## Controlling the maximum zone-centre phonon frequency without LO shift of BiFeO3 (R3c) with the biaxial strain in the (10-10) plane

We want to find the biaxial strain in the (10-10) plane at which the maximum zone-centre phonon frequency without LO shift of BiFeO3 (R3c) reaches 612.16 cm⁻¹, within 0.90 cm⁻¹. To answer this, we run PET-OMat-S calculations in UPET. We are restricted here to a fixed set of settings, namely -2, -1, 0, +1 and +2 %.

The first run, at 0 %, gives 620.65 cm⁻¹. We are too high so far, but one point alone does not show the direction. A run at +2 % gives 610.01 cm⁻¹. The results at 0 % and +2 % bracket the target. A run at +1 %, in between, gives 614.55 cm⁻¹. Between +1 % and +2 % there is no further setting to try, and the target of 612.16 cm⁻¹ sits between their results without either one being close enough. We therefore report +2 %, whose result of 610.01 cm⁻¹ is the closer one. If the value changed linearly between the two, the target would be reached at about +1.5 %.